For Cu2O (Pn-3m), we search for the pressure that brings the band gap to 0.70 eV within 0.01 eV. Each run is a PBEsol calculation in VASP 6.6.1. We can run the calculation at 0, 3, 6 and 9 GPa, and at no other setting.

At 0 GPa, the first calculation gives 0.55 eV. Since the first run, at the very edge of the range, fell short of the target, the search could only move one way. The run at 3 GPa followed and returned 0.60 eV. Drawing a straight line through the last two results, we expect the target at about 9.0 GPa. The nearest setting we can use is 9 GPa, and it gives 0.70 eV. Since this is within the tolerance, we stop here.

Below, the same runs are set out in a single table, in the order in which they were carried out.

| pressure (GPa) | band gap (eV) |
|---|---|
| 0 | 0.55 |
| 3 | 0.60 |
| 9 | 0.70 |